This workflow looks for the biaxial strain in the (001) plane that brings the volume per atom of ZrTiN2 (P4/mmm) to 10.513 Å³, allowing a deviation of 0.020 Å³, and answers the question with PET-OMAD-S calculations in UPET 0.3.1. Runs are possible only at the following settings: -2.4, -1.6, -0.8 and 0 %.

The initial run is made at -2.4 % and returns 10.248 Å³. It is known that stretching a crystal usually gives it more volume. With the value so far too low, the workflow continues on the side this indicates and calculates -1.6 %, which yields 10.383 Å³. Drawing a straight line through the two most recent results puts the target near -0.83 %, so the next run uses the closest available setting, -0.8 %, and obtains 10.517 Å³. Since the result falls inside the tolerance, the search is complete after three runs.